This study searches for the biaxial strain in the (100) plane that brings the maximum zone-centre phonon frequency without LO shift of MoB (Cmcm) to 610 cm⁻¹, to within 4 cm⁻¹, using r2SCAN calculations in VASP 6.6.1. Runs can be performed at 0, +1.2, +2.4 and +3.6 %, and at no settings in between.

A first calculation at 0 % returns 698 cm⁻¹. The opening run sat at one end of the available settings, and the value it produced was too high. The remaining candidates all lie on one side, so +2.4 % comes next. Its result is 640 cm⁻¹.

According to a straight line through the previous two runs, the target lies at about +3.6 %. At +3.6 %, the setting closest to this, the calculation gives 610 cm⁻¹. Since this falls within the tolerance, the search is finished.